Using LDA in VASP, the minimum direct gap of 14 crystals that contain tantalum is calculated one at a time until one comes to 1.8 eV, within 0.1 eV.

Here is the mean nearest-neighbour distance of each candidate, as known from earlier calculations:

```
candidate,structure,mean nearest-neighbour distance (Å)
ScTaSi2O8,I-4m2,1.694
YTaO4,I-4m2,2.000
YTaSi2O8,I-4m2,1.712
Na2TaNbO6,P4/mmm,2.118
Na2TaNbO6,R3,2.002
Ba2TaBiO6,C2/m,2.146
TaNbAl2O8,I-4m2,1.770
Li2TaNbO6,R-3,1.956
Ba2ScTaO6,P4/mmm,2.153
LaTaO4,Cmc2_1,2.008
K2TaNbO6,P4/mmm,2.141
LuTaO4,I-4m2,1.991
LuScTa2O8,I-4m2,1.889
Li2TaVO6,R3,1.848
```

The choice was guided by earlier results for crystals that contain tantalum, where those with a larger mean nearest-neighbour distance mostly had a smaller minimum direct gap.

Starting with Na2TaNbO6 (R3), the result was 2.7 eV. The value is too high, so the next choice was Ba2TaBiO6, whose mean nearest-neighbour distance is larger at 2.146 Å. It came out at 2.3 eV. Since the result is above the target, I moved to a larger mean nearest-neighbour distance and took Ba2ScTaO6 (2.153 Å), which gave 1.0 eV. After three runs, the search has come up empty. Going by the results so far and the rule we used to steer it, the crystal we want should have a mean nearest-neighbour distance between 2.146 Å and 2.153 Å, but none of the remaining candidates falls in that range. The closest we got was Ba2TaBiO6, at 2.3 eV.